I wanted to find the biaxial strain in the plane normal to [001] at which MgS (rock salt) had a minimum direct gap of 3.69 eV, to within 0.03 eV, and ran LDA calculations in the unnamed code to find it. Only the settings -3, -2.5, -2, -1, -0.5, 0, +1, +1.5, +2, +2.5 and +3 % were available for runs, so I could not check anything in between.

The starting point was 0 %, and the run there gave 3.83 eV.

The value was above the target, but a single run gave no direction, so I tried +1.5 % as well. That gave 3.61 eV.

From a linear estimate based on the last two runs, the target lay at about +0.95 %. I used +1 %, the nearest setting available, and got 3.68 eV.

With that run inside the tolerance, the search was complete after three runs.